This search looks for the share of Zn replaced by Cd at which the density of Zn2BeTe3 (Imm2) equals 5.69 g/cm³ within 0.01 g/cm³. Each run is a PBEsol calculation in the unnamed plane-wave code. Only the following settings can be used for a run: 0, 25, 50, 75 and 100 %.

The first run, at 0 %, gives 5.61 g/cm³. Run one was made at the extreme setting and fell short of the target. With the remaining settings all on one side, 50 % came next. Its result was 5.71 g/cm³. The results at 0 % and 50 % bracket the target. A run at 25 %, in between, gives 5.66 g/cm³. The search ends without a match. The target of 5.69 g/cm³ lies between the results for 25 % and 50 %, two neighbouring settings, but neither result is within the tolerance. The closest is 50 %, with 5.71 g/cm³. A straight line between the two results reaches the target at about 40 %.